PBE calculations with CP2K 2026.2 locate the pressure giving CsCrP2Se7 (C2) a lattice parameter a of 9.233 Å (tolerance 0.006 Å). The accessible settings are restricted to 0, 0.5, 1, 1.5 and 2 GPa.

We begin at 0 GPa and obtain 9.269 Å. Because pressure usually shortens the lattice parameters, a value that is too high points to 0.5 GPa. It gives 9.230 Å. This is within tolerance, and the search ends. Interpolation between the runs places exactly 9.233 Å at about 0.462 GPa.